**Matching a set value of formation energy in a screen of crystals that contain iodine**

Among 11 crystals that contain iodine, one with a formation energy of -0.7525 eV/atom, within 0.0500 eV/atom, was sought. The formation energy was calculated for one candidate at a time with UPET at the PET-MAD-S 1.6 level.

The table below gives the volume per atom of each candidate, as obtained in earlier calculations.

| candidate | structure | volume per atom (Å³) |
|---|---|---|
| Cd2AsI | R-3m | 26.9 |
| Cu2ICl | P3m1 | 23.3 |
| CsRbPb2I6 | P4/mmm | 50.9 |
| CsRbInAgI6 | F-43m | 41.3 |
| NaSr2SiI | P4mm | 42.1 |
| CsRbBa2I6 | Pmn2_1 | 48.8 |
| Cd2SbI | P4/mmm | 29.1 |
| SnPI | Cm | 31.9 |
| CsPbI2Br | P4/mmm | 47.8 |
| Mg2AsI | R3m | 31.9 |
| Ag2ICl | P3m1 | 31.1 |

For crystals that contain iodine, it was found earlier that the formation energy is mostly lower where the volume per atom is larger. This trend is used in selecting candidates. A first calculation for CsRbPb2I6 gave -1.2822 eV/atom. A result below the target was obtained, so NaSr2SiI was selected, having a smaller volume per atom of 42.1 Å³. The calculation gave -0.7203 eV/atom. The target of -0.7525 eV/atom is thus met within the tolerance, and the search is concluded after two runs.